### NbN (I4_1md): the biaxial strain in the (001) plane that gives a wanted maximum zone-centre phonon frequency without LO shift

Using VASP 6.6.1 and r2SCAN, we sought the biaxial strain in the (001) plane at which the maximum zone-centre phonon frequency without LO shift of NbN (I4_1md) comes to 594 cm⁻¹, with a tolerance of 1 cm⁻¹. The possible settings are -2.25, -1.5, -0.75 and 0 %, and no others.

First result: 585 cm⁻¹, at 0 %. Since the first run was already at an end of the range and came out too low, all remaining settings lie on one side. -1.5 % is next and gives 594 cm⁻¹. That is within tolerance, so no further run is needed. The search took two runs.